Here we search among crystals. There are 10 films with (11-20) faces to choose from. We want an ionisation energy of 8.0 eV (within 0.1 eV). Each calculation uses VASP with HSE06 and covers one candidate. The crystal structures were relaxed beforehand, with r2SCAN. Before we start, here is the band gap of each candidate, taken from earlier calculations.

```
candidate          crystal structure    film  band gap (eV)
SrGaSiH(11-20)                  P3m1   4.2 Å          1.112
CaSb2O6(11-20)                 P-31m  10.6 Å          3.577
In5Sb3As2(11-20)                 R3m   4.5 Å          1.827
GaIn2Sb2As(11-20)               P3m1   8.8 Å          1.346
InBiTe2(11-20)                  R-3m   9.0 Å          0.556
ZnSiO3(11-20)                    R3m  11.0 Å          4.548
KBrO3(11-20)                     R3m  11.8 Å          5.614
B5SbAs4(11-20)                   R3m   3.4 Å          1.944
MgTe(11-20)                 wurtzite   9.2 Å          3.501
ScInO3(11-20)                   P3m1   6.7 Å          3.281
```

We can use a trend seen in films with (11-20) faces. Those with a larger band gap mostly have a higher ionisation energy.

Our first calculation is for GaIn2Sb2As(11-20). It gives 5.1 eV. To bring the value up, the next candidate has a larger band gap: ZnSiO3(11-20) (4.548 eV). The result is 8.0 eV. We have found the crystal we were looking for. The search is over.